Calculations with PET-OMAD-S in UPET are used to find the biaxial strain in the (0001) plane that brings the mean nearest-neighbour distance of Mg2ZnO3 (P-3m1) to 1.998 Å within 0.004 Å. Only the following settings can be evaluated: -1, 0, +1 and +2 %.

An initial run is made at +1 % and gives 2.029 Å. With the result too high, the next setting is chosen on the side indicated by physics: stretching a crystal usually moves its atoms apart. The run at 0 % returns 2.009 Å. From a straight line through the previous two points, the target should be reached at roughly -0.5 %. The next run, at -1 %, gives 1.989 Å. Although the results for -1 % and 0 % enclose the target of 1.998 Å, neither lies within the tolerance, and no setting between them is available. The closest result is 1.989 Å, obtained with -1 %. A linear estimate puts the required setting at about -0.6 %.